### Strain along [1-100] under uniaxial stress as a handle on the volume per atom of KCo2Hg9 (P6/mmm)

At which strain along [1-100] under uniaxial stress does the volume per atom of KCo2Hg9 (P6/mmm) come to 25.157 Å³, within 0.007 Å³? Calculations with PBE in VASP 6.6.1 answer this. For this exercise, the available settings are limited to -2, -1, 0, +1 and +2 %.

A first calculation at +1 % yields 25.221 Å³. So far the result is too high, and it is known that stretching a crystal usually gives it more volume. The search therefore continues with 0 % and obtains 25.178 Å³. Right direction, but not far enough yet. A run at −1 % gives 25.142 Å³. Between the neighbouring settings −1 % and 0 %, the results bracket 25.157 Å³, yet both miss the tolerance. Of the two, −1 % comes closest with 25.142 Å³. Interpolating linearly, the target would be reached near −0.6 %.